For AlGaO3 (Cm), we need the biaxial strain in the (100) plane at which its volume per atom comes to 10.36 Å³ within 0.01 Å³. We find it with MACE-MPA-0 runs in MACE. Runs can only be done at -0.75, 0, +0.75 and +1.5 %.

We start at 0 % and obtain 10.29 Å³. Next comes +1.5 %, chosen because stretching a crystal usually gives it more volume and the value so far is too low. This run gives 10.42 Å³.

Linearly, the last two runs point to about +0.81 %. Running at +0.75 %, the nearest available, yields 10.36 Å³. Since this falls within the tolerance, no further run is needed.